Finding the pressure that gives RuC3Br2O3 (C2/m) a chosen lattice parameter b

We look for the pressure at which the lattice parameter b of RuC3Br2O3 (C2/m) reaches 6.84 Å within 0.03 Å, and answer this with r2SCAN+D3(BJ) calculations in the unnamed code. Calculations are possible at 0, 2, 4 and 8 GPa and at no intermediate or further settings.

The first run, at 0 GPa, gives 7.39 Å. The current result is too high. It is known that pressure usually shortens the lattice parameters. The search accordingly steps to 2 GPa, where the value becomes 7.15 Å.

A linear estimate from the last two runs places the target near 4.6 GPa. We run at 4 GPa, the closest setting available, and obtain 7.02 Å. A straight line through the two latest results crosses the target near 6.8 GPa. We therefore calculate at 8 GPa, the nearest setting, and get 6.85 Å. With this value inside the tolerance, no further run is needed.